The biaxial strain in the (001) plane at which NiCu2Sn (Cmcm) reaches a given strain normal to the plane

For NiCu2Sn (Cmcm), the question is which biaxial strain in the (001) plane brings the strain normal to the plane to 0.32 %, within 0.08 %. Runs with PBEsol in SIESTA 5.4.2 settle it. For this question the available settings are -1, -0.5, +0.5 and +1 %, and the answer must be drawn from among them.

Starting at -1 %, we find 0.75 %.

It helps here to recall that a crystal that is stretched in a plane usually gets thinner across it. The value obtained so far is too high, so the next run uses -0.5 %, on the side this indicates, and yields 0.35 %. That is within the tolerance, and the search stops here.